The goal was to identify which of 12 crystals that contain sulfur has a density of 2.85 g/cm³ to within 0.20 g/cm³. For this purpose, the density was calculated with PBE in VASP 6.6.1, one candidate after another.

For all candidates, the mean atomic mass is available in advance and is summarized below.

\begin{tabular}{lrr}
\hline
candidate & structure & mean atomic mass (u) \\
\hline
MgPb4Se4S & I4mm & 120.10 \\
BaPbSO6 & F-43m & 52.51 \\
Cr4AlAuS8 & F-43m & 49.17 \\
Li4TiS4 & I-42m & 22.65 \\
Mg8Te3SeS4 & P3m1 & 49.03 \\
TaBiS5 & Pm & 78.60 \\
CoAgSO & R3m & 53.72 \\
ScNbS3 & R-3 & 46.81 \\
ZrHfS3O & Pm & 63.65 \\
BaHfSb2S2 & P4mm & 103.91 \\
Cd7SeS6 & R3m & 75.59 \\
Mg3Zn2Be3S8 & C2/m & 30.45 \\
\hline
\end{tabular}

Earlier results for crystals that contain sulfur show that those with a higher mean atomic mass mostly also have a higher density, and this trend guided the choice among the candidates.

The first candidate, TaBiS5, gives a density of 4.29 g/cm³.

The value exceeds the target, and we therefore selected CoAgSO, whose mean atomic mass of 53.72 u is lower. Its calculation gives 6.73 g/cm³.

The value for CoAgSO departs further from the target, against the expected trend, so the mean atomic mass evidently does not determine the outcome on its own. We nevertheless continued the search. As the value lies above the target, the search continued with Li4TiS4, which has a lower mean atomic mass of 22.65 u and gives 1.81 g/cm³.

Going by a linear estimate through the last two results, the target lies at a mean atomic mass near 29.22 u. Among the remaining crystals, Mg3Zn2Be3S8 is closest with 30.45 u, and it gives 2.89 g/cm³.

With agreement within the tolerance, this crystal is the one sought, found after four runs.